## Searching yttrium-doped crystals for a chosen change in volume per atom

The search ran over 15 yttrium-doped crystals, looking for a change in volume per atom of 3.174 % within 0.200 %. Candidates were calculated one after another with r2SCAN in VASP.

Earlier calculations had already given us the distance to the site's neighbours of all the candidates. They are listed here.

```
candidate   crystal structure                     defect  mean distance to neighbours (Å)
Hf3N4                   I-43d  Y-doped, cell of 28 atoms                           2.4059
ZrCr2             cubic Laves  Y-doped, cell of 24 atoms                           3.0087
LaPd2Sb2               P4/nmm  Y-doped, cell of 30 atoms                           3.5598
Ta                        bcc  Y-doped, cell of 32 atoms                           2.9653
MgO                 rock salt  Y-doped, cell of 54 atoms                           2.2063
LiSc2Pt               Heusler  Y-doped, cell of 32 atoms                           2.9327
BaSrHfTiO6              F-43m  Y-doped, cell of 40 atoms                           2.7378
HfPt3                P6_3/mmc  Y-doped, cell of 32 atoms                           2.8720
HfIr3              Cu3Au type  Y-doped, cell of 32 atoms                           2.8441
Al2SiO5                  Pnma  Y-doped, cell of 32 atoms                           2.1813
HfN                 rock salt  Y-doped, cell of 32 atoms                           2.3312
Hf2Si3C5                 P3m1  Y-doped, cell of 40 atoms                           2.2524
TiN                 rock salt  Y-doped, cell of 32 atoms                           2.2463
ZrHfO4                 I4_1/a  Y-doped, cell of 24 atoms                           2.2732
BaH2                     Pnma  Y-doped, cell of 24 atoms                           2.3570
```

Earlier results for yttrium-doped crystals showed that those with a larger distance to the site's neighbours mostly had a smaller change in volume per atom. We used that to guide the choice.

The search began with Y-doped LaPd2Sb2, at -0.561 %.

The value was too low. Next came Y-doped ZrCr2, a crystal with a smaller distance to the site's neighbours (3.0087 Å), and it gave 1.161 %.

From the last two results, a straight line gave about 2.3645 Å as the distance to the site's neighbours to aim for. Among the remaining crystals Y-doped BaH2 was closest, at 2.3570 Å, and it gave -6.161 %.

Y-doped BaH2 broke the rule of thumb and moved away from the target, so more than distance to the site's neighbours was at play. The search went on. To bring the value up, the next pick had a smaller distance to the site's neighbours. It was Y-doped Al2SiO5, whose distance to the site's neighbours was 2.1813 Å, and the result was 6.700 %.

A straight line through the last two results put the target at a distance to the site's neighbours of about 2.2295 Å. Of the crystals left, Y-doped TiN came nearest, with 2.2463 Å, and it gave 3.193 %.

That result met the target, and we were done after five runs.